Here the task is to find, among 13 films with (11-20) faces, a crystal whose electron affinity is 4.528 eV, with a tolerance of 0.050 eV. Each candidate is calculated separately with PBEsol, running Quantum ESPRESSO. Here is the band gap of each candidate, as found in earlier calculations.

| candidate | crystal structure | film | band gap (eV) |
|---|---|---|---|
| Al2SbP(11-20) | R3m | 14.4 Å | 0.3 |
| Al3Ga2Sb2As3(11-20) | R3m | 4.2 Å | 1.5 |
| Zn2TeSe(11-20) | P3m1 | 6.2 Å | 2.1 |
| GeSn2C(11-20) | R3m | 3.9 Å | 0.5 |
| GaAl3N4(11-20) | P3m1 | 6.3 Å | 2.5 |
| Pb5Te4Se(11-20) | R-3m | 4.5 Å | 1.1 |
| Al2GaAsP2(11-20) | P3m1 | 7.8 Å | 1.1 |
| Cd4HgTe5(11-20) | R3m | 9.2 Å | 1.2 |
| In3SbAs2(11-20) | P3m1 | 8.8 Å | 0.8 |
| LaAgF4(11-20) | R-3m | 8.3 Å | 2.5 |
| Al2Ga3SbAs4(11-20) | R3m | 8.2 Å | 0.8 |
| Ga4InSbAs4(11-20) | R3m | 6.2 Å | 0.2 |
| ZnHgSe2(11-20) | P3m1 | 4.1 Å | 2.0 |

Earlier results tell me that, for films with (11-20) faces, the electron affinity mostly goes down when the band gap goes up. This guides which candidate I try next.

The first candidate is Pb5Te4Se(11-20). It gives 3.610 eV. Too low, then. I move to Ga4InSbAs4(11-20), whose band gap is smaller at 0.2 eV, and get 4.745 eV. Drawing a straight line through the two latest points, I expect the target at a band gap of about 0.4 eV. I take GeSn2C(11-20), at 0.5 eV, the nearest one left, and obtain 4.086 eV. A linear estimate from the last two runs gives a band gap of about 0.3 eV. The closest candidate still available is Al2SbP(11-20), at 0.3 eV, and it comes out at 4.554 eV. The result for Al2SbP(11-20) is 4.554 eV, which meets the target of 4.528 eV after four runs.